For LiCu2Si (Heusler), the aim is to locate the pressure at which the elastic constant C11 equals 254.4 GPa within 5.0 GPa. The runs below were done with PBEsol in VASP 6.6.1. Calculations for this entry are available only at 0, 5, 10, 15 and 20 GPa.

Starting at 0 GPa, the calculation gives 154.3 GPa. The opening run sat at the end of the available range and fell short of the target. Only one direction is left to try, so 5 GPa follows, with a result of 181.8 GPa. By a linear estimate from the last two runs, the target should lie near 18.2 GPa. Using the closest available setting, 20 GPa, gives 255.9 GPa. The result lies within the allowed deviation from the target, so the search ends after three runs.